We want to find the biaxial strain in the (0001) plane at which WMoSe2S2 (P3m1) has a volume per atom of 17.439 Å³, within 0.080 Å³. The runs are done with LDA in SIESTA. Keep in mind that calculations are available only at -4.5, -3, -1.5 and 0 %, so the answer has to be one of these settings.

The first run, at -4.5 %, gives 16.870 Å³. So far the result is too low. Recall that stretching a crystal usually gives it more volume. Following that, we try -1.5 % next and obtain 17.694 Å³. Fitting a straight line to the last two results suggests -2.4 %. Rounding to the nearest available setting, we run -3 % and get 17.281 Å³. Neither -3 % nor -1.5 % gives a result within the tolerance, although the target of 17.439 Å³ lies between them and they are adjacent settings. The closest result is the one for -3 %, namely 17.281 Å³. A straight-line estimate between the two places the target at about -2.4 %.

The table below lists all runs described above, in the order in which they were made.

```
strain (%),volume per atom (Å³)
-4.5,16.870
-1.5,17.694
-3,17.281
```